The effective electron mass of SrHfAl2O6 (R32) as a function of pressure

Calculations with r2SCAN, done in VASP, are used to find the pressure at which the effective electron mass of SrHfAl2O6 (R32) comes to 0.796 mₑ, within a tolerance of 0.010 mₑ. For reference, the available settings are 0, 4, 8 and 16 GPa, and no others.

A first run is made at 0 GPa. The result is 0.720 mₑ. Since the first run already used the outermost setting and fell short, only one side of the range is left to try. With 8 GPa, the value comes out at 0.801 mₑ.

With this, the target of 0.796 mₑ is reached within the tolerance, and no further runs are needed. The exact target of 0.796 mₑ would lie at about 7.51 GPa, by interpolation between the runs.